Which of 15 crystals that contain molybdenum has a mean nearest-neighbour distance of 2.35 Å, within 0.03 Å? The mean nearest-neighbour distance is calculated with r2SCAN+rVV10 in the unnamed code, one candidate at a time. The table below gives the known mean atomic mass of every candidate.

| candidate | mean atomic mass (u) |
|---|---|
| WMoN2 (P3m1) | 77 |
| Ti3Co7Mo3 (R3m) | 65 |
| VMoS4 (C2/m) | 46 |
| MoTeS (R3m) | 85 |
| MoO3 (P2_1/m) | 36 |
| Nb2Fe3Mo (R-3m) | 75 |
| WMoSe4 (P3m1) | 99 |
| Pt2Mo2Te7Se (Pm) | 130 |
| CrMoS4 (P-6m2) | 46 |
| WMoSe2S2 (P3m1) | 84 |
| NbMo3S8 (Imm2) | 53 |
| TiTaMo2Te8 (Pmm2) | 120 |
| MoTe2 (P-6m2) | 117 |
| Mo4Te5S3 (Cm) | 93 |
| AlOs2Mo (Heusler) | 126 |

The choice is guided by earlier results for crystals that contain molybdenum, in which a higher mean atomic mass mostly coincides with a larger mean nearest-neighbour distance. A first calculation for MoTeS gives 2.52 Å. The result exceeds the target. The next candidate therefore has a lower mean atomic mass: Ti3Co7Mo3 (65 u), which gives 2.46 Å. The value is too high, so we turn to NbMo3S8, whose mean atomic mass is lower at 53 u. Its result is 2.41 Å. Joining the last two results by a straight line gives about 39 u as the mean atomic mass for the target. MoO3, with 36 u, is nearest among those left and gives 1.76 Å. Below the target, the search moves to a higher mean atomic mass and takes VMoS4 (46 u). This gives 2.36 Å. This crystal satisfies the tolerance and is the one looked for, and the search concludes after five runs.